## Setting the density of Ba2TiSnO6 (Pmm2) by varying the biaxial strain in the (001) plane

The aim is the biaxial strain in the (001) plane at which Ba2TiSnO6 (Pmm2) has a density of 6.45 g/cm³, to within 0.01 g/cm³. Calculations use PBE in the unnamed code. Only the settings -1.5, -0.75, 0, +0.75 and +1.5 % are available for calculation, and no values in between can be run.

The first run, at 0 %, gives 6.40 g/cm³. It is known that stretching a crystal usually lowers its density. Because the current value is too low, the next run used -1.5 % and obtained 6.50 g/cm³.

By a straight line through the last two runs, the target lies at about -0.75 %. Taking the nearest setting, -0.75 %, the result is 6.45 g/cm³. Since the result is within the tolerance, the search ends.